# Adjustment of biaxial strain in the (0001) plane to reach a chosen strain normal to the plane for LiNbO3 (R-3)

The aim is to find the biaxial strain in the (0001) plane that brings the strain normal to the plane of LiNbO3 (R-3) to 0.37 % within 0.07 %, using PBE calculations performed in VASP. The available runs are restricted to the settings -2.4, -1.2, +1.2 and +2.4 %.

Starting at +1.2 %, the calculation returns -0.34 %. It is known that a crystal that is stretched in a plane usually gets thinner across it. With the present value too low, the appropriate next setting is -1.2 %, and it gives 0.39 %.

The result agrees with the target of 0.37 % within the tolerance, so no further run is needed. From interpolation between the runs, exactly 0.37 % corresponds to a setting of about -1.13 %.